A prescribed in-plane stress for Al2AsP (R3m) and the biaxial strain in the (0001) plane required to reach it

The following question is considered: at which biaxial strain in the (0001) plane is an in-plane stress of −1.853 GPa obtained for Al2AsP (R3m), within 0.200 GPa? It is answered by calculations with LDA in CP2K. The settings open to calculation are restricted to -1, -0.5, +0.5 and +1 %.

The search is begun at −0.5 %, where −0.897 GPa is obtained. The value obtained so far is too high. Since more stretching needs more tensile stress, the next run is made at −1 %, which gives −1.841 GPa. The tolerance is thereby met, and no further runs are needed.